This search covers 16 crystals that contain aluminium. The target is a longitudinal speed of sound of 7.85 km/s, within 0.20 km/s, calculated with WC in SIESTA 5.4.2 for one candidate at a time. From earlier calculations, the candidates have the following values of mean nearest-neighbour distance.

| candidate | mean nearest-neighbour distance (Å) |
|---|---|
| Ta2Al3Co (R-3m) | 2.590 |
| ScAlO3 (R-3) | 1.925 |
| AlIn3P4 (P-43m) | 2.458 |
| Al2NiAg (R-3m) | 2.557 |
| GaAlSb2 (P3m1) | 2.669 |
| Al2SbAs (P3m1) | 2.533 |
| CaAl2C2 (P2/m) | 2.091 |
| TaNbAl2O8 (Cm) | 1.869 |
| Al3In (Cmmm) | 2.961 |
| AlGa2 (fluorite) | 2.673 |
| Al2Pt (antifluorite) | 2.574 |
| AlP (zinc blende) | 2.380 |
| Al2S3 (R-3c) | 2.385 |
| Al2CuAuSe4 (I-4) | 2.444 |
| ZnAlSbSe (R3m) | 2.531 |
| AlFeBi2O6 (R3) | 2.022 |

The choice is guided by earlier results for crystals that contain aluminium: in these, a larger mean nearest-neighbour distance mostly accompanies a lower longitudinal speed of sound. For the first candidate, ZnAlSbSe, the longitudinal speed of sound is found to be 4.40 km/s. The value lies below the target. The next candidate has a smaller mean nearest-neighbour distance: ScAlO3, at 1.925 Å, which gives 9.28 km/s. By a linear estimate from the last two results, the target corresponds to a mean nearest-neighbour distance of about 2.103 Å. The nearest remaining candidate is CaAl2C2, at 2.091 Å. It gives 8.07 km/s. This is too high, so a crystal with a larger mean nearest-neighbour distance is taken next: Al2S3, whose mean nearest-neighbour distance is 2.385 Å. It gives 7.86 km/s. This crystal is the one sought, and the search ends here.